For SnSeS (Imma), the thickness of a film with (110) faces is varied until the band gap comes within 0.030 eV of 1.331 eV. All runs use HSE06@PBE in GPAW. All calculations start from structures that had been relaxed with PBEsol. The choice of setting is limited to 5.3, 8, 10.6 and 13.3 Å.

First run: 1.214 eV at 13.3 Å. The first run sat at the edge of the available settings. It came out too low. Settings on only one side are left to try. The run with 10.6 Å gives 1.312 eV. The search ends here, after two runs. The result is within the tolerance.